### Searching crystals that contain oxygen for a target band gap

Among 10 crystals that contain oxygen, you look for a band gap of 4.3 eV, with a tolerance of 0.2 eV. The calculations run one by one in VASP with r2SCAN. The table below lists the mean atomic mass of every candidate, which is already known.

| candidate | structure | mean atomic mass (u) |
|---|---|---|
| MnO | rock salt | 35 |
| HfO2 | P4_2/nmc | 70 |
| TlIO3 | R3m | 76 |
| Na2SO4 | Cmcm | 20 |
| SiO2 | Cmme | 20 |
| BaTiO3 | P4mm | 47 |
| NiO2 | Fd-3m | 30 |
| ZrO2 | Pca2_1 | 41 |
| SiO2 | rutile | 20 |
| SiO2 | Ia-3 | 20 |

Among crystals that contain oxygen, those with a higher mean atomic mass mostly have a smaller band gap in earlier results, and this guides our choice.

1. The first candidate is SiO2 (Ia-3), and its band gap comes out as 6.6 eV.
2. That is too high, so the next candidate has a higher mean atomic mass: ZrO2, with 41 u. It gives 4.4 eV.

The value is close enough to 4.3 eV, so this crystal is the answer.